This page tracks a search: what biaxial strain in the (001) plane brings the mean nearest-neighbour distance of Mn3Fe2Ni5 (P4/mmm) to 2.507 Å, to within 0.001 Å? The calculations use PBE in Quantum ESPRESSO. Only -0.75, 0, +0.75 and +1.5 % are available as settings for the runs.

Our first run uses -0.75 % and returns 2.494 Å. So far the result is too low. We know that stretching a crystal usually moves its atoms apart, so the next run uses 0 % and gives 2.499 Å.

A straight line through the last two runs reaches the target at about +1.20 %. The nearest available setting is +1.5 %, which gives 2.512 Å. Fitting a straight line to the last two runs puts the target near +0.92 %. We take +0.75 %, the closest setting, which yields 2.506 Å. This meets the target of 2.507 Å within the tolerance, which ends the search after four runs.